## Finding a crystal with a chosen density of states at the Fermi level among crystals of space group Amm2

The aim is to find which of 11 crystals of space group Amm2 has a density of states at the Fermi level of 0.47 states/eV per atom to within 0.03 states/eV per atom. Candidates are taken one at a time and calculated with PBEsol in VASP. We start from results that are already available. Earlier calculations give the following values of mean nearest-neighbour distance for the candidates.

| candidate | mean nearest-neighbour distance (Å) |
|---|---|
| NiCu5Sn2 | 2.573 |
| BaZrSi2 | 2.719 |
| Hf3Ti3Al2Au | 2.751 |
| TiNbGe2 | 2.706 |
| CaZrSi2 | 2.623 |
| Hf3Ti3Al2Ni | 2.654 |
| RuWO5 | 1.880 |
| Ti2S3O | 2.166 |
| Cr2MoCN2 | 2.047 |
| SrZrSi2 | 2.665 |
| Hf3Ti3Al2Pt | 2.724 |

Earlier results suggest a useful rule for crystals of space group Amm2: those with a larger mean nearest-neighbour distance mostly have a higher density of states at the Fermi level. The search followed this rule. Our first candidate, SrZrSi2, gives a density of states at the Fermi level of 0.52 states/eV per atom. Too high, so we move to a smaller mean nearest-neighbour distance. The candidate CaZrSi2 has 2.623 Å and gives 0.47 states/eV per atom. This crystal therefore meets the requirement, which completes the search after two runs.